**Finding a target density among crystals that contain calcium**

The goal is a crystal with a density of 2.18 g/cm³. A deviation of up to 0.10 g/cm³ is accepted. There are 11 crystals that contain calcium to choose from. We calculate them one by one with PBE in the unnamed plane-wave code. We already know the mean atomic mass of every candidate. The values are listed here.

| candidate | structure | mean atomic mass (u) |
|---|---|---|
| CaSbC | P4/nmm | 57.9 |
| CaB | CsCl type | 25.4 |
| Ca7CuF16 | Fm-3m | 27.0 |
| CaSnSe3 | cubic perovskite | 79.1 |
| CaO | rock salt | 28.0 |
| BaCaSe3 | P6_3/mmc | 82.9 |
| Ca3SiSe | P6/mmm | 45.5 |
| CaO | wurtzite | 28.0 |
| Ca4As3 | P-62m | 55.0 |
| CaNb2 | P4_2/nmc | 75.3 |
| Ca3Ru2Te | P-4m2 | 75.0 |

Earlier results for crystals that contain calcium show that those with a higher mean atomic mass mostly have a higher density. This guides the choice of candidate.

The first candidate is Ca3Ru2Te. Its density comes out at 3.54 g/cm³.

Too high. The next candidate should have a lower mean atomic mass. Ca3SiSe, at 45.5 u, gives 1.96 g/cm³.

A linear estimate from the last two results points to a mean atomic mass near 49.6 u. The closest remaining candidate is Ca4As3 (55.0 u). Its result is 2.47 g/cm³.

The target was 2.18 g/cm³. By the data and the search rule, the wanted mean atomic mass lies between 45.5 u and 55.0 u. None of the remaining candidates lies in this range. The closest was Ca3SiSe, at 1.96 g/cm³. So the search found no crystal.